Using PBEsol in VASP, we search for the biaxial strain in the (001) plane at which the in-plane stress of TiTa5C6 (C2/m) equals -17.86 GPa, give or take 2.00 GPa. Since calculations could be done at -2.4, -1.2, +1.2 and +2.4 % only, the question must be answered among these values.

Starting at +2.4 %, we find 14.48 GPa.

Because more stretching needs more tensile stress and the current value is too high, the search moves to +1.2 %. The result there is 7.61 GPa.

The linear estimate from the last two runs is about -3.2 %. The nearest setting we can use is -2.4 %, giving -17.43 GPa.

We have thus reached -17.86 GPa within the tolerance, and the search finishes here.